**Screening crystals that contain ruthenium by transverse speed of sound**

This search asks which of 10 crystals that contain ruthenium has a transverse speed of sound of 3.294 km/s, within 0.060 km/s. We calculate the transverse speed of sound with SevenNet-l3i5 in SevenNet 0.13.0, one candidate at a time.

The following table gives the known mean atomic mass for all candidates.

```
candidate	structure	mean atomic mass (u)
KRu2BiO6	Imm2	54.62
FeCo6RuSi8	R3	45.95
Al2RuBiO6	R3	46.00
ScRuBi2O6	R3	66.00
KAlRu2O6	Imm2	36.42
Al4NiRu	R-3m	44.62
Ni2RuSi6	I4/mmm	43.00
Ru4W	I4/m	117.62
Sr2RuBiO6	C2/m	58.13
InPtRuSb	Cm	133.18
```

Among crystals that contain ruthenium, a higher mean atomic mass mostly goes with a lower transverse speed of sound, according to earlier results. The search uses this to pick candidates.

The first candidate is Al4NiRu, with a transverse speed of sound of 2.003 km/s.

The result falls short of the target. We pick KAlRu2O6, with a lower mean atomic mass of 36.42 u, and obtain 3.334 km/s.

That matches the target of 3.294 km/s within the tolerance, and the search ends after two runs.